# Setting the minimum optical phonon frequency of GaP (zinc blende) by adjusting the biaxial strain in the (110) plane

Using PW91 in GPAW 26.7.0, we look for the biaxial strain in the (110) plane that brings the minimum optical phonon frequency of GaP (zinc blende) to 357.5 cm⁻¹, within 1.0 cm⁻¹. The runs are restricted to -2, -1, +1 and +2 %. No other settings can be used.

We start at -2 %, which gives 360.4 cm⁻¹. The first setting tried sits at the edge of the range, and the result was too high. Only settings on one side are left to try. -1 % comes next and yields 356.9 cm⁻¹. This meets the target of 357.5 cm⁻¹ within the tolerance, so no further runs are needed. If we interpolate between the runs, exactly 357.5 cm⁻¹ corresponds to about -1.17 %.